The task is to find, among 8 crystals of space group P3, one whose band gap equals 4.77 eV within 0.08 eV. Calculations with HSE06 in the unnamed plane-wave code are done one candidate at a time. The table below gives the mean nearest-neighbour distance of each candidate, taken from earlier calculations.

```
candidate,mean nearest-neighbour distance (Å)
Ba2Sc3GaO8,2.0112
Ba2Al3FeO8,1.9125
Ba2ScAl3O8,1.9197
Ba2GaFe3O8,1.9906
Ba2Al3InO8,1.9240
Ba2GaIn3O8,2.0752
Ba2AlGa3O8,1.9479
Ba2Al3GaO8,1.9123
```

For crystals of space group P3, earlier results indicate that the mean nearest-neighbour distance and the band gap tend to move in opposite directions. This informs which candidate to try. The first candidate is Ba2GaIn3O8. Its band gap comes out as 3.18 eV. This is too low. The next candidate should have a smaller mean nearest-neighbour distance. We take Ba2GaFe3O8, with a mean nearest-neighbour distance of 1.9906 Å. It gives 3.12 eV. The rule of thumb fails for Ba2GaFe3O8. Its result lies further from the target. So the mean nearest-neighbour distance is only a partial guide, and the search continues. Since the result was below the target, I moved to a smaller mean nearest-neighbour distance and took Ba2Al3FeO8 (1.9125 Å). This gave 4.80 eV. The search is complete after three runs. This is the crystal sought.